Among 9 crystals of space group I-4m2, we look for one with a formation energy of −0.1644 eV/atom, to within 0.0400 eV/atom. Calculations use HSE06 in the unnamed code, one candidate per run.

From earlier calculations, the mean nearest-neighbour distance of each candidate is already known:

\begin{tabular}{lr}
\hline
candidate & mean nearest-neighbour distance (Å) \\
\hline
Nb4CN2 & 2.15 \\
In2AgBiSe2 & 2.71 \\
BaMgSi3 & 2.81 \\
In2CuBiSe2 & 2.61 \\
In2AuBiSe2 & 2.69 \\
Mg2Zn3SeS4 & 2.40 \\
Hf4CN2 & 2.24 \\
ZnCd4Te4Se & 2.74 \\
Cd5S4O & 2.45 \\
\hline
\end{tabular}

For crystals of space group I-4m2, earlier results show that the formation energy is mostly higher where the mean nearest-neighbour distance is larger. We let this guide the search. The first candidate is Nb4CN2, with a formation energy of −0.9505 eV/atom. The result is below the target, which points to a crystal with a larger mean nearest-neighbour distance. For In2CuBiSe2, with a mean nearest-neighbour distance of 2.61 Å, the value obtained is −0.3448 eV/atom. A linear estimate based on the last two results gives a mean nearest-neighbour distance of about 2.75 Å. The closest remaining candidate, ZnCd4Te4Se with 2.74 Å, gives −0.6234 eV/atom. Contrary to the rule of thumb, ZnCd4Te4Se takes us further from the target. The mean nearest-neighbour distance is clearly not the only factor, and we continue. Because the result is too low, BaMgSi3 is calculated next. Its mean nearest-neighbour distance of 2.81 Å is larger, and it yields −0.1370 eV/atom. This is the crystal we were looking for, so the search ends here.